We need the biaxial strain in the (0001) plane that brings the strain normal to the plane of Ge (P6_3/mmc) to -0.35 %, within 0.08 %. Runs are made with PET-MAD-S 1.6 in UPET 0.3.1. Runs are possible at -2.4, -1.2, +1.2 and +2.4 % only.

We begin at -1.2 % and get 0.39 %. The last result was too high. The next step follows because a crystal that is stretched in a plane usually gets thinner across it. It is +2.4 %, which gives -0.77 %. The last two points, joined by a straight line, hit the target near +1.1 %. Next run: +1.2 %. Result: -0.39 %. That meets the target of -0.35 % within the tolerance. No further runs are needed.